### Screening crystals of two elements by maximum atomic spin moment

This search uses PBE in CP2K to calculate the maximum atomic spin moment of 11 crystals of two elements, one at a time, until one comes to 0.8 μB within 0.1 μB.

Each candidate's density of states near the Fermi level is available from earlier work, summarised here:

| candidate | structure | DOS within 0.2 eV of the Fermi level (states/eV per atom) |
|---|---|---|
| FeSe | rock salt | 1.88 |
| FeAg | R-3m | 0.88 |
| NiAu | P4/mmm | 1.32 |
| RuMo | CsCl type | 1.83 |
| NiO | zinc blende | 0.77 |
| NiPd | P4/mmm | 1.60 |
| Co3Rh | Cu3Au type | 1.27 |
| TiS | zinc blende | 1.33 |
| MnNi | P4/mmm | 0.68 |
| FePt | R-3m | 0.82 |
| MnPd | C2/m | 0.43 |

The choice is guided by a trend seen earlier for crystals of two elements: those with a higher density of states near the Fermi level tend to have a smaller maximum atomic spin moment.

The search opens with MnPd, and the result is 4.4 μB. Too high, so the next pick has a higher density of states near the Fermi level. That is NiPd, at 1.60 states/eV per atom, and it comes out at 0.9 μB. This crystal meets the target, so the search is done.